### Finding the biaxial strain in the plane normal to [001] that gives ZnSiP2 (chalcopyrite) the wanted width of the top valence band

The aim is to locate the biaxial strain in the plane normal to [001] for which ZnSiP2 (chalcopyrite) has a width of the top valence band of 1.32 eV, accurate to 0.01 eV, and unnamed-code calculations at the PBEsol level serve this purpose. In practice this question can only be addressed at -0.9, 0, +0.58 and +3.72 %, since these are the only settings at which runs are possible.

The search begins at 0 %, where the result is 1.30 eV. The first value undershoots, and to learn which way to proceed a run at +0.58 % is added, which gives 1.32 eV. This value is within the tolerance of the target, so no further runs were needed, and the search was complete after two runs.